A crystal with an elastic constant C13 of 8.8 GPa, within 2.0 GPa, was searched for among 10 crystals that contain oxygen. To this end, the elastic constant C13 was computed with the unnamed code, using rVV10, for one candidate at a time.

The mean nearest-neighbour distance of each candidate, as known from earlier calculations, is listed in the following table.

```
candidate,structure,mean nearest-neighbour distance (Å)
TiSnPb2O6,P4mm,2.070
MgH2O2,P-3m1,1.199
WO2,R3m,2.066
FeH2O2,P-3m1,1.211
SiO2,CdI2 type,1.814
PtSO,P3m1,2.248
W3MoO8,P-6m2,2.063
Pt4SeS3O4,P3m1,2.263
CSO,R3m,1.304
Pt4Se3SO4,P3m1,2.293
```

Among crystals that contain oxygen, a larger mean nearest-neighbour distance has been found in earlier results to go mostly with a higher elastic constant C13, and the selection was guided accordingly.

1. Initially, Pt4Se3SO4 was calculated, and its elastic constant C13 was found to be 48.9 GPa.
2. The result lay above the target. Accordingly, a candidate with a smaller mean nearest-neighbour distance was selected, namely CSO (1.304 Å), which gave 1.8 GPa.
3. A crystal with a larger mean nearest-neighbour distance was required, since the result was too low. For SiO2, with 1.814 Å, the calculation yielded 8.9 GPa.

With this value, the crystal sought was found, and no further candidates were examined.